We sought the share of Bi replaced by Sb at which the density of Bi (R-3m) reached 9.060 g/cm³ to within 0.100 g/cm³, using r2SCAN calculations in VASP. The search was limited to the settings for which runs were possible, namely 0, 12.5, 50, 87.5 and 100 %.

The search began at 87.5 %, with a result of 6.790 g/cm³.

Too low, with no direction known from one run: the next run was at 50 % and gave 8.003 g/cm³.

A linear estimate from the last two runs put the target near 17 %, so we ran at 12.5 %, the closest setting available. It gave 9.063 g/cm³.

That result lay close enough to the target of 9.060 g/cm³, so no further runs were made.